The aim is to find the strain along [001] under uniaxial stress at which CuO (P4_2/mmc) has a mean nearest-neighbour distance of 1.9234 Å, within 0.0004 Å. The runs were made with PET-OMAD-S in UPET. Runs are possible at -1.5, -0.75, 0, +0.75 and +1.5 %, and not at any setting in between.

At 0 %, the first run yields 1.9277 Å. Here the value is too high, and stretching a crystal usually moves its atoms apart. This points to −0.75 % as the next setting, which yields 1.9256 Å. The last two results, joined by a straight line, reach the target at about −1.54 %. A run at −1.5 %, the nearest setting, gives 1.9236 Å. This is close enough to the target to fall within the tolerance, and the search finishes with three runs.